In this example, the thickness of a film with (110) faces is sought at which the electron affinity of GaAs (zinc blende) reaches 3.94 eV, within 0.03 eV. The question is answered by calculations with optB88-vdW in CP2K. The crystal structures used here had been relaxed beforehand with a different method, PBE. It should be kept in mind that runs are possible at 4.1, 10.2, 16.3 and 22.4 Å and at no other settings.

First, the calculation is run at 10.2 Å, giving 4.27 eV. Here the result lies too high. To find out which way to go, a second run is needed, and it is made at 16.3 Å. A value of 4.46 eV is obtained. Since the last step went the wrong way, a setting on the other side is tried next: 4.1 Å. This gives 3.95 eV. The required accuracy has been reached, and the search is finished with three runs.